Sought is the pressure at which Li4MgZnSiGeO8 (Pm) has a band gap of 3.93 eV, within 0.01 eV. Calculations with PBEsol in SIESTA 5.4.2 are used. Runs are restricted to 0, 1.5, 3, 4.5 and 6 GPa, and no other settings can be used.

Starting at 0 GPa, the result is 3.77 eV.

The opening run at the outermost setting gave too low a value. The search was accordingly continued on the only side left, with 1.5 GPa, for which 3.85 eV was obtained.

Linear estimation from the last two runs gives about 3.0 GPa. The run is made at 3 GPa, the closest available, with the result 3.92 eV.

With this, 3.93 eV is matched within the tolerance after three runs, and the search is closed.

The table below gives every run described above, in the sequence in which the runs were carried out.

```
pressure (GPa)  band gap (eV)
0                        3.77
1.5                      3.85
3                        3.92
```